### Data on CrAgTeSe (R3m): maximum atomic spin moment versus biaxial strain in the (0001) plane

The aim here is to find the biaxial strain in the (0001) plane at which the maximum atomic spin moment of CrAgTeSe (R3m) reaches 2.763 μB within 0.004 μB, using LDA calculations in FLEUR. Before these calculations, all structures were relaxed with PBEsol. Runs are available at -1.5, 0, +1.5 and +3 % and at no other settings, which means the setting in question can only be one of these.

A first calculation at 0 % yields 2.799 μB. Being too high, this value calls for a second run to settle the direction, made at +1.5 % and giving 2.828 μB. From a straight line through the last two runs, the target should be reached at about -1.9 %. The next run is therefore made at -1.5 %, the nearest setting available, and gives 2.764 μB. That is close enough to 2.763 μB to fall within the tolerance, and no further runs were needed.